For Sr2AlBiO6 (Fm-3m), we look for the pressure that brings the lattice parameter a to 7.9148 Å, allowing a deviation of 0.0100 Å, and we do so by running PBEsol calculations in VASP. We should keep in mind that runs are possible only at 0, 3, 6 and 9 GPa.

We begin at 0 GPa, where the calculation yields 7.9473 Å.
So far the result is too high. Physics tells us that pressure usually shortens the lattice parameters, and following that hint we move to 3 GPa, where the value comes out at 7.8960 Å.
Between the neighbouring settings 0 GPa and 3 GPa the result passes through the target of 7.9148 Å, but neither of them lands within the tolerance. The best we can offer is 3 GPa, at 7.8960 Å. A straight line through the two results suggests that the target corresponds to roughly 1.9 GPa.